I tried to determine the share of Ti replaced by Ge at which TiO2 (P6_222) reaches a mean nearest-neighbour distance of 1.737 Å, allowing a deviation of 0.003 Å. All runs were done with PBEsol in Quantum ESPRESSO. My calculations are limited to the settings 0, 33.3, 66.7 and 100 %.

At 66.7 %, where I began, the value came out as 1.746 Å. The value was above the target, but with only one run I did not know in which direction to change the setting. I therefore tried 33.3 % next and got 1.768 Å. The last step went the wrong way, so I went to 100 % on the other side. This gave 1.736 Å. Because this result is within the tolerance of the target, I did not need any further runs.